**Selection from crystals of space group P3m1 for a given maximum zone-centre phonon frequency without LO shift**

Goal: among 9 crystals of space group P3m1, one with a maximum zone-centre phonon frequency without LO shift of 676 cm⁻¹, within 20 cm⁻¹. Candidates run one by one with MACE-MPA-0 in MACE. From earlier calculations, the candidates have the following bulk moduli.

| candidate | bulk modulus (GPa) |
|---|---|
| Cd3HgSeS3 | 46.74 |
| In2PN | 82.48 |
| Cd4Hg2Te5S | 34.03 |
| SnPb2SeS2 | 44.49 |
| Al5InPN5 | 148.93 |
| Nb4VAlN6 | 277.92 |
| ZnCu3S4 | 72.93 |
| Al3GaPN3 | 141.78 |
| MgCd2SeS2 | 48.43 |

Among crystals of space group P3m1, a higher bulk modulus has mostly gone with a higher maximum zone-centre phonon frequency without LO shift in earlier results. The choice follows this.

Start with SnPb2SeS2. Its maximum zone-centre phonon frequency without LO shift is 238 cm⁻¹. The value lies below the target, and a candidate with a higher bulk modulus is taken: Al5InPN5 (148.93 GPa), which gives 790 cm⁻¹. The last two results, joined by a straight line, reach the target at a bulk modulus of approximately 127.36 GPa. The next candidate is therefore Al3GaPN3 (141.78 GPa), giving 695 cm⁻¹. This is the crystal sought, found after three runs.